# Screening of films with (010) faces that contain arsenic by electron affinity

Among 11 films with (010) faces that contain arsenic, a crystal with an electron affinity of 5.0 eV is sought, within a tolerance of 0.1 eV. Each candidate is calculated in turn, with PBEsol in VASP 6.6.1. For each candidate, the band gap is available from earlier work and is summarised here.

```
candidate          crystal structure    film  band gap (eV)
GaIn2As2P(010)                    Cm   8.3 Å          1.125
Al2Ga2SbAsP2(010)                 Cm   8.0 Å          0.949
Al2Ga3As5(010)                    Cm   6.0 Å          0.184
GaIn4As4P(010)                  Imm2   4.2 Å          0.887
AlIn2AsP2(010)                    Cm   8.2 Å          1.245
Ga4Sb2AsP(010)                    Cm   8.3 Å          0.760
Al2Ga4Sb3As3(010)                 Cm  18.8 Å          0.244
GaAlAs2(010)                  Pmc2_1   6.9 Å          1.311
Ga5SbAs2P2(010)                   Cm   4.0 Å          1.524
Al2GaBSb2As2(010)                 Cm  10.0 Å          0.628
AlGaAsP(010)                  Pmc2_1  13.6 Å          0.950
```

Among films with (010) faces that contain arsenic, a larger band gap has in earlier results mostly gone with a smaller electron affinity, and the selection is made accordingly.

The first calculation, for GaIn2As2P(010), yielded 3.9 eV. Too low. Following the rule of thumb, Al2Ga4Sb3As3(010) was chosen next for its smaller band gap of 0.244 eV, and it gave 4.4 eV. As the value is too low, the search moved to a smaller band gap, choosing Al2Ga3As5(010) (0.184 eV). The calculation gave 5.0 eV. The target is reached with Al2Ga3As5(010), at 5.0 eV, after three runs.